I wanted to find the biaxial strain in the (010) plane at which RuWO4 (Cmmm) has a density of 8.76 g/cm³, give or take 0.03 g/cm³, and used PBEsol in VASP to get there. Runs are only possible at -2, -1, 0, +1 and +2 %, so I'll stick to those.

First I tried 0 %. That gives 8.99 g/cm³. The current value is too high. I went to +1 % because stretching a crystal usually lowers its density, and that run returned 8.85 g/cm³.

A linear estimate from the last two runs gives roughly +1.6 %, so the next run was at +2 %, the closest I can do, with 8.71 g/cm³. The target of 8.76 g/cm³ lies between the results for +1 % and +2 %, which are neighbouring settings, but neither result is within the tolerance. The closer one is +2 %, with 8.71 g/cm³. A straight line between the two results reaches the target at about +1.6 %.